Calculations with PBEsol in Quantum ESPRESSO 7.5, made for one candidate at a time, are used to identify which of 13 crystals that contain carbon has a minimum direct gap of 5.3 eV, within 0.2 eV.

Known from earlier calculations, the formation energy of the candidates is as follows.

| candidate | structure | formation energy (eV/atom) |
|---|---|---|
| BaCN2 | R-3m | -0.85 |
| BC2N | Pmm2 | -0.26 |
| Si3SnC4 | Cm | 0.09 |
| CaMgC2O6 | R-3 | -2.25 |
| ZrC | P6_3mc | -0.30 |
| Y3C2I | P-3m1 | -0.75 |
| CsTeCN | Pnma | -0.19 |
| SrCN2 | R-3m | -0.91 |
| CO2 | P3_221 | -0.88 |
| HfSnC2 | P-4m2 | 0.32 |
| Li2CO3 | C2/c | -1.97 |
| Sc4C3 | R-3m | -0.34 |
| Si3PbC4 | P3m1 | 0.35 |

For crystals that contain carbon, earlier results indicate that the minimum direct gap is mostly smaller where the formation energy is higher. This trend guides the choice.

First in line is HfSnC2. Its calculated minimum direct gap is 0.9 eV. This is too low, so a crystal with a lower formation energy comes next: SrCN2, whose formation energy is -0.91 eV/atom. It gives 4.2 eV. The value is below the target. Moving to a lower formation energy, the search turns to Li2CO3 (-1.97 eV/atom), which gives 5.2 eV. This crystal is therefore the one sought, and the search ends.